The mean nearest-neighbour distance of Sr2TiSnO6 (P4/mmm) should come to 2.118 Å, within 0.002 Å. I searched for the pressure that does this, using PBE+U in the unnamed code. We can only run it at 0, 2, 4 and 8 GPa.

At 0 GPa, the result was 2.150 Å. The value so far is too high. We know that pressure usually brings the atoms closer together. So I tried 4 GPa next. It gives 2.134 Å.

From the last two runs, a linear estimate gives roughly 8.0 GPa. So I ran 8 GPa, the nearest setting. That gave 2.119 Å. This lies within the tolerance of the target. The search took three runs.